The question is which of 10 crystals of space group P6_3mc reaches a volume per atom of 12.513 Å³, give or take 0.700 Å³. Each candidate gets its own PET-OMat-S calculation in UPET. Here's the mean atomic mass of each candidate, which we already know:

```
candidate,mean atomic mass (u)
TaNbCN,75.0
Sc2BN3,23.8
OsBC,71.0
HfC,95.3
MgHgS2,72.3
La7Ni3,114.8
KSnAs,77.6
GaIn2As3,87.4
TiCrAlC,34.7
TaC,96.5
```

Looking at earlier results for crystals of space group P6_3mc, we see that a higher mean atomic mass usually comes with a larger volume per atom. That tells us where to look. First up is GaIn2As3: 27.752 Å³. Since the result is above the target, we pick TiCrAlC with its lower mean atomic mass of 34.7 u. That gives 12.460 Å³. That's within the tolerance of the target, so we have found our crystal.